The task was to identify which of 10 crystals of space group P4/nmm has an effective hole mass of 1.539 mₑ within 0.040 mₑ. The effective hole mass was computed successively for individual candidates with PBEsol in VASP 6.6.1. For each candidate, the band gap is already available from earlier calculations and is given in the table below.

<table>
<tr><th>candidate</th><th>band gap (eV)</th></tr>
<tr><td>CaHfN2</td><td>1.7</td></tr>
<tr><td>BaCuTeF</td><td>0.9</td></tr>
<tr><td>Li2ZrSiO5</td><td>4.7</td></tr>
<tr><td>RbMgBi</td><td>0.4</td></tr>
<tr><td>LaCuSO</td><td>1.6</td></tr>
<tr><td>PbHCl</td><td>1.5</td></tr>
<tr><td>CsNaSe</td><td>1.3</td></tr>
<tr><td>RbNaS</td><td>2.3</td></tr>
<tr><td>RbTlO</td><td>0.7</td></tr>
<tr><td>Li2TiSiO5</td><td>3.3</td></tr>
</table>

Earlier results for crystals of space group P4/nmm show that those with a larger band gap mostly have a larger effective hole mass. This trend was used to guide the choice among the candidates.

The calculation for BaCuTeF, taken first, gives 0.474 mₑ.

To raise the result, we selected a crystal with a larger band gap: Li2TiSiO5, at 3.3 eV. Its calculation yields 1.497 mₑ.

Since the result is too low, Li2ZrSiO5, whose band gap is larger at 4.7 eV, was calculated next, giving 1.513 mₑ.

Thus Li2ZrSiO5, with a result of 1.513 mₑ, fulfils the target of 1.539 mₑ.